## Finding the biaxial strain in the (0001) plane at which SiO2 (P3_121) reaches a target minimum direct gap

For SiO2 (P3_121), a minimum direct gap of 7.664 eV is wanted, within 0.005 eV. The biaxial strain in the (0001) plane that gives it is found from HSE06+D3(BJ) calculations in VASP. For the structures, an earlier relaxation with PBE was used. Runs are possible only at -0.75, 0, +0.75 and +1.5 %.

The first run is made at 0 %. It gives 7.727 eV. The value is too high. Which way to go cannot be told from one run. A second run at +1.5 % gives 7.662 eV. With this, the tolerance is met after two runs. No further runs are made.